To find the share of S replaced by Se at which GaAg2BS4 (I-4) has a mean nearest-neighbour distance of 2.253 Å (within 0.006 Å), I ran a series of PBEsol calculations in the unnamed code. No settings other than 0, 25, 50, 75 and 100 % can be used for the runs.

At 75 %, the calculation gives 2.167 Å. Because the result is too low and the trend is not yet known, I ran a second calculation at 100 %. The result was 2.249 Å. The target is met at 100 %, where the calculation gives 2.249 Å. In total, two runs were made.